Candidates: 14 crystals of space group P-3m1. Wanted: a mean nearest-neighbour distance of 3.20 Å, allowing 0.04 Å. Each is calculated in turn with PET-OMat-S in UPET 0.3.1. Before starting, the mean atomic mass of each crystal is available, as follows.

| candidate | mean atomic mass (u) |
|---|---|
| Pb3Te2Se | 159.30 |
| Ga2Ni9Ge | 61.69 |
| Sn3Te2Se | 115.05 |
| Al3Pd2 | 58.76 |
| Sc2TiRu3 | 73.50 |
| Mg4CdCoO6 | 30.38 |
| InCu2Ag | 87.45 |
| Sn2PbSe3 | 113.59 |
| ZrNbN2 | 53.04 |
| Zn2SnTe2Se | 97.27 |
| Al2FeCo3 | 47.77 |
| Mg2PbSe2S | 74.30 |
| Cd2SnTe2Se | 112.95 |
| Ti3Al2Mo3C4 | 44.45 |

Earlier results for crystals of space group P-3m1 show that those with a higher mean atomic mass mostly have a larger mean nearest-neighbour distance. Used this to choose the next candidate.

Began with Al2FeCo3 and got 2.45 Å. The value is too low, so the next pick has a higher mean atomic mass. Sn3Te2Se, with 115.05 u, gives 3.12 Å. That is below the target. Moved to a higher mean atomic mass with Pb3Te2Se, at 159.30 u. Result: 3.20 Å. Match found: this is the crystal that was looked for. Search closed.